We look for the isotropic strain that brings the shortest interatomic distance of PtS2 (CdI2 type) to 2.396 Å (tolerance 0.002 Å), calculating with PBEsol in the unnamed plane-wave code. Only the settings -2, -1.5, -1, 0 and +2 % are available for runs.

We start at 0 % and obtain 2.374 Å. The current result is too low, and stretching the lattice lengthens the bonds. The search therefore moves to +2 % and obtains 2.397 Å. This matches the target of 2.396 Å within tolerance. The search stops after two runs. An interpolation between the runs puts the exact value of 2.396 Å at about +1.913 %.